Setting the density of BaSrZr2O6 (P4/mmm) through the pressure

This section determines, by calculation with PBE in VASP, the pressure that gives BaSrZr2O6 (P4/mmm) a density of 5.760 g/cm³ to within 0.010 g/cm³. At settings other than 0, 2, 4, 6 and 8 GPa, no runs could be done.

Starting at 0 GPa, one obtains 5.621 g/cm³. It is known that pressure raises the density. With the current value too low, the search therefore moves to 4 GPa, where the result is 5.763 g/cm³. With this value the tolerance is met, and the search is complete.